The question was which of 13 films that contain gallium had a work function of 4.16 eV, within 0.05 eV. It was answered by PBE calculations in VASP, one candidate after another. Earlier calculations had already given the mean nearest-neighbour distance for every candidate, as shown in the following table.

| candidate | crystal structure | film | mean nearest-neighbour distance (Å) |
|---|---|---|---|
| YGa2(11-20) | P6/mmm | 8.5 Å | 2.72 |
| Lu2Al3Ga3(111) | – | 10 Å, Al at the surface | 2.93 |
| La3Al2Ga3Sn(100) | – | 13 Å, Sn at the surface | 2.87 |
| GaAl3N4(11-20) | R-3m | 4.4 Å | 2.00 |
| TiGaSb(100) | Fdd2 | 6.7 Å | 2.70 |
| GaInSb2(010) | Cm | 11.6 Å | 2.92 |
| Ti2AlGa(110) | P4/mmm | 6.0 Å | 2.77 |
| SrZrGaSb(010) | Amm2 | 6.3 Å | 2.81 |
| GaIn2As2N(100) | I-4m2 | 6.0 Å | 2.35 |
| V3Ga(010) | Cmmm | 4.2 Å | 2.43 |
| HfGa(11-20) | WC type | 9.4 Å | 2.84 |
| GaRu2P(001) | P2_1 | 9.7 Å | 2.37 |
| Li5Ga6Ru5Ge4(110) | – | 11 Å, Ge at the surface | 2.59 |

The choice of the next candidate was guided by earlier results for films that contain gallium: in these, a larger mean nearest-neighbour distance was mostly found together with a smaller work function.

The search started from La3Al2Ga3Sn(100), which gave 3.20 eV. The value fell short of the target, so the search moved to a smaller mean nearest-neighbour distance, taking GaIn2As2N(100) (2.35 Å). It gave 4.54 eV. From the last two results, a straight line pointed to a mean nearest-neighbour distance of about 2.50 Å. The remaining crystal closest to this was V3Ga(010), with 2.43 Å. Its result was 4.49 eV. Being too high, this pointed to a crystal with a larger mean nearest-neighbour distance. The choice was Li5Ga6Ru5Ge4(110), with 2.59 Å, and it gave 4.25 eV. A straight line through the last two results put the target at a mean nearest-neighbour distance of about 2.65 Å. Of the crystals left, TiGaSb(100) came nearest (2.70 Å), and it gave 4.13 eV. The search ended here, since this crystal was the one being looked for.